Which of 10 crystals of three elements has a refractive index of 2.17, within 0.02? We calculate the refractive index for one candidate at a time with LDA in VASP. The table below collects the minimum direct gap of the candidates from earlier calculations.

| candidate | minimum direct gap (eV) |
|---|---|
| Al5GaN6 (P31m) | 3.96 |
| AlPO4 (P3_121) | 5.81 |
| Ca2CdO3 (P-3m1) | 2.88 |
| TaSbO5 (Pm) | 2.22 |
| LuTaO4 (I-4m2) | 2.94 |
| SnSiO3 (Amm2) | 2.39 |
| LuGaO3 (R3c) | 3.86 |
| MgSnO3 (R-3) | 3.10 |
| AlGaO3 (R3c) | 4.28 |
| Al4AsP3 (Pmm2) | 1.30 |

The search draws on earlier results for crystals of three elements, which show that a larger minimum direct gap mostly comes with a lower refractive index.

1. The search begins with Al4AsP3. Its refractive index comes out at 2.93.
2. The result lies above the target. We move to a larger minimum direct gap and take Al5GaN6 (3.96 eV), which yields 2.16.

With this result, the crystal matches the target, and the search finishes.